This section searches 16 films that contain germanium for a minimum direct gap of 0.867 eV, with a tolerance of 0.100 eV. The calculations use PBEsol in Quantum ESPRESSO and proceed candidate by candidate.

The table below lists the mean nearest-neighbour distance of each candidate, as known from earlier calculations.

```json
[
  {"candidate": "GeSnO4(100)", "crystal structure": "Cmmm", "film": "6.5 Å", "mean nearest-neighbour distance (Å)": 1.89},
  {"candidate": "Si2GeC(010)", "crystal structure": "Cm", "film": "6.8 Å", "mean nearest-neighbour distance (Å)": 1.97},
  {"candidate": "SiGeO4(100)", "crystal structure": "Cmmm", "film": "15.2 Å", "mean nearest-neighbour distance (Å)": 1.78},
  {"candidate": "ZrGeSO3(001)", "crystal structure": "–", "film": "10 Å, S at the surface", "mean nearest-neighbour distance (Å)": 1.91},
  {"candidate": "MgGeN2(100)", "crystal structure": "Pna2_1", "film": "11.0 Å", "mean nearest-neighbour distance (Å)": 1.87},
  {"candidate": "GeTe(100)", "crystal structure": "–", "film": "12 Å, Ge at the surface", "mean nearest-neighbour distance (Å)": 2.75},
  {"candidate": "ZnTl2GeSe4(100)", "crystal structure": "I-42m", "film": "4.0 Å", "mean nearest-neighbour distance (Å)": 2.60},
  {"candidate": "MgGeO3(001)", "crystal structure": "Pnma", "film": "7.4 Å", "mean nearest-neighbour distance (Å)": 1.90},
  {"candidate": "Al2Ge2O7(001)", "crystal structure": "C2/c", "film": "13.7 Å", "mean nearest-neighbour distance (Å)": 1.75},
  {"candidate": "Sc2GeTe2Se2(100)", "crystal structure": "Imm2", "film": "5.6 Å", "mean nearest-neighbour distance (Å)": 2.61},
  {"candidate": "CdGeN2(11-20)", "crystal structure": "P3m1", "film": "6.6 Å", "mean nearest-neighbour distance (Å)": 1.90},
  {"candidate": "SiGeN2O(001)", "crystal structure": "P2_1", "film": "19.3 Å", "mean nearest-neighbour distance (Å)": 1.70},
  {"candidate": "Na2ZnGeO4(010)", "crystal structure": "C222_1", "film": "7.7 Å", "mean nearest-neighbour distance (Å)": 1.89},
  {"candidate": "Ge2Sb2Te5(010)", "crystal structure": "Cm", "film": "12.0 Å", "mean nearest-neighbour distance (Å)": 2.79},
  {"candidate": "Al2SiGeO7(010)", "crystal structure": "Cm", "film": "7.8 Å", "mean nearest-neighbour distance (Å)": 1.72},
  {"candidate": "ZnGeN2(100)", "crystal structure": "Pna2_1", "film": "13.6 Å", "mean nearest-neighbour distance (Å)": 1.86}
]
```

Among films that contain germanium, a larger mean nearest-neighbour distance has in earlier results mostly gone together with a smaller minimum direct gap. The search draws on this tendency.

The search starts with SiGeO4(100). The result is 2.761 eV. The next candidate, ZnTl2GeSe4(100), has a larger mean nearest-neighbour distance of 2.60 Å, since the last result was too high. It gives 0.859 eV. With this result the target is met within the tolerance. This crystal is the answer, and the search took two runs.